### SnPbO2 (single layer): setting the ionisation energy through the choice of biaxial strain in its plane

To find the biaxial strain in its plane at which SnPbO2 (single layer) has an ionisation energy of 5.67 eV (within 0.01 eV), I ran a series of PBE0@PBE calculations in GPAW 26.7.0. These values refer to structures relaxed beforehand with PBE. Please keep in mind that only 0, +0.8, +1.6 and +3.2 % can be computed. Intermediate settings are not accessible.

At +3.2 %, the calculation gives 5.57 eV. An extreme setting was used first, and the value it produced is too low. The remaining options are all on one side, so the next run is at +1.6 %, with the result 5.62 eV.

Linearly, the target would be reached at about 0.00 %. The nearest setting available is 0 %, and it yields 5.67 eV. With the result inside the tolerance, the search stops at this point.